Target surface energy in films that contain zinc

The question is which of 12 films that contain zinc reaches a surface energy of 0.431 J/m², with a tolerance of 0.050 J/m². Candidates are calculated individually with r2SCAN in the unnamed code.

For each candidate, the mean nearest-neighbour distance from earlier calculations is given below.

| candidate | crystal structure | film | mean nearest-neighbour distance (Å) |
|---|---|---|---|
| Mn2ZnO6(11-20) | P-31m | 9.6 Å | 1.792 |
| Mg2Zn3TeSe4(11-20) | R3m | 6.2 Å | 2.465 |
| Mg3Zn2O5(001) | Immm | 15.1 Å | 2.068 |
| MgZn2N2(10-11) | P-3m1 | 12.8 Å | 2.061 |
| MgZn4SeS4(11-20) | R3m | 7.7 Å | 2.302 |
| Zn4HgTe2Se3(11-20) | R3m | 4.2 Å | 2.456 |
| Zn2GeSnAs4(100) | I-4 | 5.7 Å | 2.432 |
| CaZnO2(11-20) | R-3m | 6.4 Å | 2.083 |
| ZnCd2Se2S(100) | I-4m2 | 10.5 Å | 2.474 |
| ZnInAsTe(11-20) | R3m | 4.3 Å | 2.494 |
| HgZnTe2(110) | I-42d | 11.1 Å | 2.661 |
| ZnHg2Te3(010) | Imm2 | 20.0 Å | 2.705 |

The candidates are films that contain zinc. For such films that contain zinc, earlier results link a larger mean nearest-neighbour distance with a lower surface energy in most cases. The choice relies on this link. The first candidate is Mg3Zn2O5(001), with a surface energy of 1.849 J/m². The result is too high, so the next candidate has a larger mean nearest-neighbour distance: ZnHg2Te3(010), at 2.705 Å. It gives 0.158 J/m². On a linear estimate, the target corresponds to a mean nearest-neighbour distance of about 2.602 Å. Among the candidates not yet tried, HgZnTe2(110) is closest with 2.661 Å. Its result is 0.233 J/m². Since the value is below the target, a crystal with a smaller mean nearest-neighbour distance is chosen next. This is ZnInAsTe(11-20) (2.494 Å), which gives 0.372 J/m². Fitting a straight line to the last two points gives a target mean nearest-neighbour distance near 2.423 Å. Zn2GeSnAs4(100), with 2.432 Å, is the nearest candidate left and gives 0.795 J/m². Joining the two most recent results by a straight line indicates a mean nearest-neighbour distance of about 2.485 Å. Among those left, ZnCd2Se2S(100) (2.474 Å) lies nearest and gives 0.412 J/m². With this result the target of 0.431 J/m² is met, and the search stops after six runs.